Which of the films with (110) faces has the wanted minimum direct gap?

Using r2SCAN in the unnamed code, we calculate the minimum direct gap of 14 films with (110) faces one at a time until one comes to 2.08 eV, within 0.10 eV. Before starting, we gather the mean nearest-neighbour distances of the candidates from earlier calculations, as shown in the table below.

| candidate | crystal structure | film | mean nearest-neighbour distance (Å) |
|---|---|---|---|
| GaAlAs2(110) | I-42d | 6.0 Å | 2.44 |
| SnPbO3(110) | Cmcm | 12.4 Å | 2.10 |
| Li2S(110) | antifluorite | 10.1 Å | 2.41 |
| CdSe(110) | – | 8 Å, Se at the surface | 2.67 |
| CdGeAs2(110) | I-42d | 12.6 Å | 2.47 |
| TiO2(110) | Pbcn | 7.0 Å | 1.82 |
| Na3Bi(110) | Fm-3m | 10.8 Å | 3.16 |
| ScN(110) | zinc blende | 5.1 Å | 2.04 |
| Cu2SiS3(110) | Cmc2_1 | 10.9 Å | 2.15 |
| ZnCdO2(110) | P4/mmm | 4.5 Å | 2.14 |
| ScPdSb(110) | half-Heusler | 4.4 Å | 2.58 |
| ZrGeTe4(110) | Cmc2_1 | 3.9 Å | 2.68 |
| Rb2Se(110) | antifluorite | 23.0 Å | 3.45 |
| BeO(110) | P4_2/mnm | 8.2 Å | 1.57 |

To choose the next candidate, we rely on a trend seen in earlier results for films with (110) faces: a larger mean nearest-neighbour distance mostly comes with a smaller minimum direct gap.

For the first candidate, SnPbO3(110), the calculation gives 2.19 eV.

The result is above the target, so we pick a crystal with a larger mean nearest-neighbour distance. ZnCdO2(110), at 2.14 Å, gives 2.11 eV.

So this is the crystal in question, and no further candidates need to be checked.